We want to know at what strain along [1-100] under uniaxial stress the volume per atom of NiPtTe2 (P-3m1) comes to 20.32 Å³, give or take 0.01 Å³. To find out, we run PBE in GPAW. Calculations are limited to this set: -1.5, -0.75, 0, +0.75 and +1.5 %.

Our starting point is 0 %, with a result of 20.34 Å³. The result so far is too high. Since stretching a crystal usually gives it more volume, the next run uses -0.75 %, which gives 20.31 Å³. That is close enough to 20.32 Å³, and the search ends after two runs.